The task is to find, among 12 single layers, one whose ionisation energy is 5.37 eV to within 0.05 eV. Each candidate is calculated in turn with PBE+D3 in SIESTA. Before these calculations, the structures were relaxed with a different method, PBE+D3(BJ). The table below lists the band gap for each candidate, taken from earlier calculations.

```json
[
  {"candidate": "CaCdI4", "band gap (eV)": 2.5},
  {"candidate": "Ga3In3Se4S2", "band gap (eV)": 1.9},
  {"candidate": "Bi2Se3", "band gap (eV)": 1.0},
  {"candidate": "Bi4Sb2Te9", "band gap (eV)": 0.9},
  {"candidate": "InTe", "band gap (eV)": 1.7},
  {"candidate": "Bi2Te3", "band gap (eV)": 1.1},
  {"candidate": "GaSe", "band gap (eV)": 2.2},
  {"candidate": "Bi4AsTe4Cl", "band gap (eV)": 0.3},
  {"candidate": "AlAgCl4", "band gap (eV)": 3.5},
  {"candidate": "InS", "band gap (eV)": 2.0},
  {"candidate": "InSe", "band gap (eV)": 1.8},
  {"candidate": "GeSnSe4", "band gap (eV)": 0.3}
]
```

Among single layers, a larger band gap mostly goes with a higher ionisation energy, according to earlier results. This helps us choose the next candidate.

A calculation for GaSe comes first and yields 5.81 eV.

This is too high, so we turn to a crystal with a smaller band gap: InTe, with 1.7 eV. It gives 5.39 eV.

This is the crystal we were looking for, so the search ends after two runs.